Matching a wanted band gap within crystals that contain zinc

We search 15 crystals that contain zinc for a band gap of 2.08 eV, within 0.08 eV, calculating one candidate at a time with PBEsol in FLEUR. The geometries come from an earlier relaxation with PBE. For every candidate, the mean atomic mass is known in advance:

| candidate | structure | mean atomic mass (u) |
|---|---|---|
| ZnPb | CsCl type | 136.29 |
| ZnCdHg2S4 | P-42m | 88.40 |
| ZnCdHgTe3 | P3m1 | 126.86 |
| ZnBeO2 | P3m1 | 26.60 |
| Zn3Cd | Pmm2 | 77.14 |
| ZnCdTeSe | P3m1 | 96.09 |
| Zn3CdSe2S2 | P3m1 | 66.33 |
| MgZnIn4O8 | F-43m | 48.35 |
| ZnCd2SeS2 | Imm2 | 72.22 |
| ZnNi | P4/mmm | 62.04 |
| MgZnTe2 | P-4m2 | 86.22 |
| MgZn2HgTe4 | P-4m2 | 108.26 |
| ZnNi | CsCl type | 62.04 |
| ZnPb3 | P6_3/mmc | 171.74 |
| Mg3ZnO4 | P4/mmm | 25.29 |

Within crystals that contain zinc, earlier results link a higher mean atomic mass to a smaller band gap in most cases. This points the search to the next candidate. The calculation for ZnNi (P4/mmm), the first candidate, gives 0.00 eV. To raise the result, we choose Mg3ZnO4, whose mean atomic mass of 25.29 u is lower. The calculation gives 2.41 eV. Based on a straight line through the last two values, the target lies at a mean atomic mass of approximately 30.32 u. The closest candidate not yet calculated is ZnBeO2, at 26.60 u, and its result is 2.08 eV. This crystal is therefore the one sought, and the search ends after three runs.